# Finding the thickness of a film with (010) faces that gives AlGaInN3 (Cm) a target mean nearest-neighbour distance

We determine the thickness of a film with (010) faces at which the mean nearest-neighbour distance of AlGaInN3 (Cm) reaches 1.908 Å within 0.001 Å, using PBEsol calculations in Quantum ESPRESSO 7.5. The accessible settings are limited to 4.9, 6.5, 8.1 and 9.7 Å.

The first run, at 8.1 Å, gives 1.904 Å. The value falls short of the target. Since a single run gives no direction, we try 6.5 Å next, obtaining 1.891 Å. Since the previous step moved away from the target, the search turns to 9.7 Å, yielding 1.908 Å. This value is within the tolerance, and the search stops here after three runs.